Target: a minimum direct gap of 2.809 eV for NbInPb2O6 (Amm2), within 0.009 eV. Setting varied: biaxial strain in the (100) plane. Method: revPBE in ABINIT 10.8.3. Structure relaxation was done with PBE prior to the calculations listed here. Values are available at -2, -1, 0, +1 and +2 %. Other settings have no entries.

Run 1 is at 0 %. The result is 2.889 eV. The result is above the target. A second run at −2 % shows the direction. It gives 2.994 eV. The last step went the wrong way. The next run is at +1 %, on the other side. It gives 2.846 eV. A linear estimate from the last two runs gives about +1.7 %. We run at the nearest setting, +2 %, and get 2.809 eV. The result is within the tolerance, so no further run is needed.